For Ga5InP6 (Cm), we look for the biaxial strain in the (001) plane that brings the volume per atom to 21.73 Å³, allowing a tolerance of 0.06 Å³. Each run is a PBE calculation in VASP 6.6.1. The settings open to us are limited to -1.5, 0, +1.5 and +3 %, so only these can be considered.

At +1.5 %, the first calculation yields 22.13 Å³. We know that stretching a crystal usually gives it more volume. With the current value too high, this points to 0 % as the next setting, and the run there gives 21.74 Å³. That lies close enough to the target of 21.73 Å³, and the search is complete after two runs.